### PdSe2 (Pa-3): the share of Se replaced by S that gives a wanted lattice parameter a

At which share of Se replaced by S does the lattice parameter a of PdSe2 (Pa-3) reach 6.16 Å, within 0.02 Å? Calculations with PBE in VASP answer this. No setting other than 0, 37.5, 50, 87.5 and 100 % can be run.

A first calculation at 50 % yields 6.11 Å. The value is too low. With only one point, the direction is unclear, so we try 87.5 %, which gives 6.00 Å.

A linear estimate from the last two runs puts the target at about 33 %, so we run the closest setting, 37.5 %, and get 6.16 Å. The result is within tolerance, which ends the search after three runs.